For ZrSi (Pnma), find the thickness of a film with (100) faces that gives a work function of 2.73 eV, within 0.01 eV. Method PBEsol, program unnamed. The settings are limited to 3.5, 6.9, 10.4 and 13.9 Å.

The first setting, 13.9 Å, gives 2.71 eV.

Since the first run already sat at an end of the range and came out too low, the search can only move the other way. 6.9 Å gives 2.76 eV.

The results at 6.9 Å and 13.9 Å straddle the target. 10.4 Å lies between and gives 2.73 eV.

This meets the target: 10.4 Å, with 2.73 eV, after three runs.